## Candidates for a given effective hole mass among crystals that contain bromine

Among 10 crystals that contain bromine, a crystal with an effective hole mass of 0.51 mₑ, within 0.06 mₑ, is sought. Candidates are calculated one after the other with PBE in VASP 6.6.1. The band gap of each candidate, as known from earlier calculations, is listed in the following table.

```
candidate      structure  band gap (eV)
In2Ag4BrCl5         P3m1            1.5
Na4BrF3            Pm-3m            5.0
In4Tl4I3Br4Cl       I4mm            1.6
Cs2Au2Br5Cl         Fmm2            0.8
CsK3Br4            Im-3m            3.8
CsTlBrCl            P4mm            3.0
Rb2SrPbBr6        P2_1/c            2.7
Ca2Br2O             Cmmm            3.3
K2SnPbBr6         P4/mmm            1.0
Cs3KBr4            Im-3m            3.9
```

The selection is guided by a trend seen in earlier results for crystals that contain bromine: where the band gap is larger, the effective hole mass is mostly larger as well. A first calculation was made for CsK3Br4, giving 1.45 mₑ. Since the result was too high, In4Tl4I3Br4Cl was chosen next for its smaller band gap of 1.6 eV. A value of 0.41 mₑ was obtained. Since the result was too low, Rb2SrPbBr6 was chosen next for its larger band gap of 2.7 eV. A value of 0.51 mₑ was obtained. Since this crystal meets the target, it is taken as the result of the search, which required three runs.